Finding a crystal with a given minimum optical phonon frequency among crystals of space group R3m

Which of 15 crystals of space group R3m has a minimum optical phonon frequency of 114.6 cm⁻¹, to within 4.0 cm⁻¹? Calculations with PET-OMat-S in UPET, one candidate at a time, answer this. The bulk modulus of each candidate is already known from earlier calculations and is listed below.

<table>
<tr><th>candidate</th><th>bulk modulus (GPa)</th></tr>
<tr><td>Al5Ga2N7</td><td>184.2</td></tr>
<tr><td>MgZn4Se5</td><td>53.0</td></tr>
<tr><td>Ga3In4Sb7</td><td>37.7</td></tr>
<tr><td>TiCoPt3Si10</td><td>131.1</td></tr>
<tr><td>Ni3Ag4Ir</td><td>144.8</td></tr>
<tr><td>Mg2Zn5CdTe8</td><td>39.0</td></tr>
<tr><td>HfFe2MoSb2</td><td>139.7</td></tr>
<tr><td>Cu5TeSe2S2</td><td>71.7</td></tr>
<tr><td>GeSnSeS</td><td>34.0</td></tr>
<tr><td>Ni4PdPt2</td><td>204.0</td></tr>
<tr><td>ZrNbMoC2</td><td>206.7</td></tr>
<tr><td>CuGeTeS</td><td>66.8</td></tr>
<tr><td>TiAl2Cu</td><td>101.2</td></tr>
<tr><td>TaVMoC2</td><td>255.8</td></tr>
<tr><td>GaIn2B2P5</td><td>79.5</td></tr>
</table>

In earlier work on crystals of space group R3m, the minimum optical phonon frequency has generally been higher where the bulk modulus is higher, so we pick candidates with that in mind. For GaIn2B2P5, the first candidate, the calculated minimum optical phonon frequency is 44.0 cm⁻¹. Since the value is too low, a crystal with a higher bulk modulus comes next. That is ZrNbMoC2, at 206.7 GPa, and it yields 118.1 cm⁻¹. This crystal is the one sought, which ends the search after two runs.